In this exercise we look among 10 crystals that contain lanthanum for one with an effective electron mass of 0.58 mₑ, within 0.06 mₑ. The effective electron mass is calculated for one candidate at a time with PBEsol in Quantum ESPRESSO. From earlier calculations we know the minimum direct gap of each candidate, and these values are collected in the table that follows.

| candidate | minimum direct gap (eV) |
|---|---|
| La4Cu2AgAuSe8 (P2) | 0.9 |
| LaHfNO2 (I2_12_12_1) | 2.7 |
| La2TaNbO8 (P2) | 3.7 |
| LaSc5GaN7 (Cm) | 0.8 |
| LaScAl2O6 (Imm2) | 3.7 |
| LaYAl2Se6 (R32) | 0.7 |
| LiLaW2O8 (I-4) | 4.1 |
| KLaC2O6 (Pmn2_1) | 4.0 |
| La2YScO6 (Amm2) | 3.6 |
| Li2La2Ti3O10 (I4/mmm) | 2.2 |

The choice of candidates is guided by earlier results for crystals that contain lanthanum, in which a larger minimum direct gap mostly comes with a larger effective electron mass.

Our first choice is LaScAl2O6. Its effective electron mass is 1.60 mₑ.

Too high. A crystal with a smaller minimum direct gap should bring us closer, so we try Li2La2Ti3O10 with 2.2 eV, which gives 0.59 mₑ.

This matches the target of 0.58 mₑ, so the search stops after two runs.